Finding the thickness of a film with (100) faces that gives NbWSi4 (C2/m) a chosen density of states near the Fermi level

The aim here is to find the thickness of a film with (100) faces at which NbWSi4 (C2/m) has a density of states near the Fermi level of 0.62 states/eV per atom, within 0.02 states/eV per atom. The density of states near the Fermi level was calculated with PBE in VASP 6.6.1. Runs could be performed only at 4, 8, 12.1 and 16.1 Å.

The first run, at 16.1 Å, gives 0.46 states/eV per atom. Because the first run was made at an extreme setting and its value came out too low, the search can move in one direction only. With 8 Å, the result is 0.62 states/eV per atom. With this, the target of 0.62 states/eV per atom is met within the tolerance, and the search is finished after two runs.